We search for the biaxial strain in the (001) plane that sets the mean nearest-neighbour distance of K2PdCl4 (P4/mmm) to 2.594 Å within 0.001 Å. Each run uses rev-vdW-DF2 in CP2K 2026.2. Calculations are available only at -0.75, 0, +0.75 and +1.5 %.

We start at 0 %. This gives 2.590 Å.

The result to date is too low. The next step follows from the fact that stretching a crystal usually moves its atoms apart. Setting +1.5 % gives 2.598 Å.

We draw a straight line through the last two results. It reaches the target at about +0.75 %. At +0.75 %, the nearest option, we obtain 2.594 Å.

The search is complete after three runs, as this result lies within the tolerance.

The table below gives every run in chronological order.

```
strain (%),mean nearest-neighbour distance (Å)
0,2.590
1.5,2.598
0.75,2.594
```